We require the biaxial strain in the (001) plane that brings the mean nearest-neighbour distance of ZrHf3O8 (P1) to 2.0689 Å (tolerance 0.0010 Å). Runs were made with VASP at the PBE level. Runs are limited to -1.5, -0.75, 0, +0.75 and +1.5 %, and no intermediate settings are available.

At +1.5 % the result is 2.0853 Å. It is known that stretching a crystal usually moves its atoms apart. As the present value is too high, the next run uses 0 %, which returns 2.0694 Å. The result is within tolerance of the target of 2.0689 Å, and the search closes here.